## Selecting among crystals of space group Cmm2 by volume per atom

Goal: a volume per atom of 5.7 Å³, within 0.8 Å³, among 12 crystals of space group Cmm2. Candidates are calculated singly with PBE in the unnamed plane-wave code.

For all candidates, the mean atomic mass is known in advance:

| candidate | mean atomic mass (u) |
|---|---|
| BAs | 42.87 |
| ZrH6 | 13.90 |
| In3Sb2As | 110.48 |
| Mg2Si3N3 | 21.86 |
| Be2SbP3 | 38.78 |
| CaH8 | 5.35 |
| NiPt3Si4 | 94.53 |
| C | 12.01 |
| GaIn3Sb2N2 | 85.71 |
| Si | 28.09 |
| BN | 12.41 |
| SnO2 | 50.24 |

For crystals of space group Cmm2, earlier results link mean atomic mass and volume per atom: where the mean atomic mass is higher, the volume per atom is mostly larger. This trend guides the choice.

First comes BAs, whose volume per atom is 13.9 Å³. The result is too high. With a lower mean atomic mass of 12.01 u, C is next and gives 5.7 Å³. That meets the tolerance. The search ends here after two runs.